Which of 13 films with (010) faces has an ionisation energy of 5.804 eV, within 0.100 eV? We calculate the ionisation energy one candidate at a time with HSE06@PBE in GPAW. Structures used here come from earlier relaxations with PBEsol.

For each candidate, the band gap is known from earlier calculations and is shown below.

| candidate | crystal structure | film | band gap (eV) |
|---|---|---|---|
| CaF2(010) | Pnma | 5.3 Å | 8.998 |
| Cd3TeSeS(010) | Cm | 4.3 Å | 2.821 |
| LaSbO4(010) | Pbcn | 12.9 Å | 4.412 |
| AlIn2P3(010) | Cc | 18.2 Å | 1.828 |
| SrCl2(010) | Pnnm | 6.6 Å | 6.461 |
| ZrHfO4(010) | Pmmn | 7.1 Å | 5.411 |
| Li2TaNbO6(010) | Amm2 | 9.8 Å | 5.102 |
| Ga5SbAs4(010) | Cm | 8.2 Å | 1.502 |
| AgBi2S3Cl(010) | P2_1/m | 7.9 Å | 1.887 |
| AlGa2N3(010) | Imm2 | 4.7 Å | 2.495 |
| Si2Ge2F(010) | – | 13 Å, H-capped, F at the surface | 0.907 |
| Al2InAsP2(010) | Imm2 | 12.0 Å | 1.419 |
| SnS(010) | Pnma | 8.0 Å | 1.670 |

For films with (010) faces, earlier results link a larger band gap to a higher ionisation energy in most cases. Candidates are picked with this in mind.

First, Al2InAsP2(010): the result is 5.620 eV.

Too low. The next choice is SnS(010), whose band gap of 1.670 eV is larger, and its result is 5.495 eV.

Contrary to the rule of thumb, the result for SnS(010) is further from the target. So the band gap does not fully determine the outcome. The search goes on. Since the value is below the target, we turn to AgBi2S3Cl(010), with a larger band gap of 1.887 eV. It returns 5.917 eV.

The result exceeds the target. We move to a smaller band gap and take AlIn2P3(010) (1.828 eV), which yields 5.794 eV.

This crystal falls within the tolerance and is therefore the match. The search took four runs.